### A search among crystals of space group I-4m2 that contain selenium for a given shear modulus

This page tracks a search through 13 crystals of space group I-4m2 that contain selenium for a shear modulus of 23.88 GPa within 0.60 GPa, with each candidate calculated separately in LAMMPS at the Stillinger-Weber level. We start from the mean nearest-neighbour distance of each candidate, which earlier calculations provide, as shown in the following table.

```
candidate   mean nearest-neighbour distance (Å)
Cd2HgTe2Se                                2.720
Cd5Te4Se                                  2.757
Hg5TeSe4                                  2.654
ZnCd2Se2S                                 2.504
Cd4HgSe5                                  2.622
Zn2HgSe2S                                 2.450
Cd3Se2S                                   2.579
Cd2HgSe2S                                 2.582
Zn3Te2Se                                  2.560
Hg5Te4Se                                  2.753
Zn5Te4Se                                  2.592
Cd3Hg2SeS4                                2.542
ZnCd2Te2Se                                2.647
```

Earlier results for crystals of space group I-4m2 that contain selenium show that those with a larger mean nearest-neighbour distance mostly have a lower shear modulus, and this guides which candidate to try next.

Starting with Cd5Te4Se, the shear modulus is 21.51 GPa. Below target. The next choice is Cd2HgTe2Se, with a smaller mean nearest-neighbour distance of 2.720 Å. Its result is 20.48 GPa. The value for Cd2HgTe2Se moved against the expected direction, so the mean nearest-neighbour distance is not all that counts here. We proceed with the remaining candidates. Because the result is too low, we choose ZnCd2Te2Se next, whose mean nearest-neighbour distance of 2.647 Å is smaller. Its value is 22.58 GPa. A straight line through the last two results puts the target at a mean nearest-neighbour distance of about 2.602 Å. Of the remaining candidates, Zn5Te4Se comes nearest with 2.592 Å, and it gives 23.71 GPa. That matches the target of 23.88 GPa closely enough, and this crystal is the one the search was after.